One candidate at a time, calculations with rSCAN in GPAW 26.7.0 determine the minimum direct gap until one of 8 crystals with the wurtzite structure gives 2.06 eV within 0.10 eV. The geometries rest on a prior relaxation with PBEsol, a different method from the one used for the values.

Each candidate comes with a known mean atomic mass, given below.

```
candidate  mean atomic mass (u)
MgTe                       76.0
BeSe                       44.0
AlP                        29.0
BeS                        20.5
BeTe                       68.3
BeO                        12.5
GaAs                       72.3
ZnTe                       96.5
```

Earlier results for crystals with the wurtzite structure show that those with a higher mean atomic mass mostly have a smaller minimum direct gap. This guides the choice of candidates.

The first result, for BeTe, is 3.23 eV. The value is too high, so MgTe, with a higher mean atomic mass of 76.0 u, comes next and gives 3.14 eV. Since the value lies above the target, the search picks ZnTe, whose mean atomic mass of 96.5 u is higher. It gives 1.92 eV. After three runs, the search stops with no crystal found. The results and the guiding rule give the wanted crystal a mean atomic mass between 76.0 u and 96.5 u, yet none of the untried candidates lies there. ZnTe comes closest, with 1.92 eV.